### Which biaxial strain in the (0001) plane brings the strain normal to the plane of ZnGaAsS (R3m) to its target value

Using PBEsol in Quantum ESPRESSO, we searched for the biaxial strain in the (0001) plane that brings the strain normal to the plane of ZnGaAsS (R3m) to 0.813 %, with a tolerance of 0.090 %. The set of settings we were able to run comprises -1.6, -0.8, +0.8 and +1.6 % and nothing else.

Our starting point was +1.6 %, where the calculation gave −0.828 %. Since a crystal that is stretched in a plane usually gets thinner across it, and the value found so far was too low, the search shifted to −0.8 %, where the result was 0.430 %. A linear estimate from the latest two points places the target at roughly −1.53 %, and the run at the nearest setting, −1.6 %, returned 0.872 %. Since this is within the tolerance, the search was complete.